The target is a mean nearest-neighbour distance of 2.237 Å for NbC (rock salt), within 0.001 Å. The corresponding pressure is located by a sequence of PBE calculations in CP2K 2026.2. The available runs are restricted to 0, 2.5, 5 and 7.5 GPa, and no intermediate settings can be computed.

A first calculation at 0 GPa gives 2.249 Å. The current value is too high. It is known that pressure usually brings the atoms closer together. The search therefore moves to 2.5 GPa, which yields 2.243 Å. Linear estimation from the last two results places the target near 5.0 GPa. The closest setting available is 5 GPa, where the value is 2.237 Å. The result is within the tolerance, so the search is complete after three runs.